At which biaxial strain in the (001) plane does the minimum direct gap of CuBSe2 (I-42d) reach 1.61 eV, within 0.01 eV? We answer this with r2SCAN+D3(BJ) calculations in the unnamed code. The search is limited to 0, +0.5, +1 and +1.5 %. Runs at other settings are not possible.

The first run, at 0 %, gives 1.68 eV. After a first run at the end of the range that came out too high, only one direction is left. +1 % gives 1.60 eV. This lies within the tolerance of the target. The search took two runs.